### In search of the right biaxial strain in the (010) plane: the density of TiSe5 (Cmcm)

Using r2SCAN+D3(BJ) in VASP 6.6.1, I looked for the biaxial strain in the (010) plane at which the density of TiSe5 (Cmcm) equals 5.080 g/cm³ to within 0.010 g/cm³. Only the following settings could be computed: -1.2, 0, +1.2 and +2.4 %.

The first calculation, at +2.4 %, comes out at 4.882 g/cm³. So far the value was too low. It is well established that stretching a crystal usually lowers its density, so the next setting to try was +1.2 %, and it gave 4.978 g/cm³. By a straight line through the last two points, the target should lie around -0.1 %. At 0 %, the nearest setting, the result is 5.076 g/cm³. That is close enough to the target of 5.080 g/cm³, so the search ends after three runs.